At which number of layers does the minimum direct gap of SnSeS (P6_3mc) come to 1.771 eV, within 0.040 eV? This was determined from r2SCAN+D3(BJ) calculations performed in VASP. Runs are available at 1, 2, 3 and 4 layers and at no other settings.

The first calculation, at 2 layers, gave 1.457 eV. The result lies below the target. To establish the trend, a second point was calculated at 1 layer, giving 1.749 eV. With this value inside the tolerance, the search was concluded.